At which pressure does the minimum direct gap of HfSi2GeO8 (P3m1) equal 4.940 eV, within 0.010 eV? Calculations with r2SCAN in VASP 6.6.1 settle it. Settings are fixed in advance. They are 0, 1.5, 3 and 4.5 GPa, and runs are possible at these only.

First run: at 0 GPa, the value is 4.776 eV.

Run one sat at the edge of the available settings. It came out too low. The remaining candidates all lie on one side. Next is 3 GPa. Its value is 4.918 eV.

The target is still ahead in the same direction. The next setting is 4.5 GPa. It yields 4.967 eV.

Settings 3 GPa and 4.5 GPa are adjacent. One result lies above 4.940 eV and the other below. Neither falls within the tolerance. The search stops here. The nearest result is 4.918 eV, from 3 GPa. A straight-line estimate for the target is about 3.7 GPa.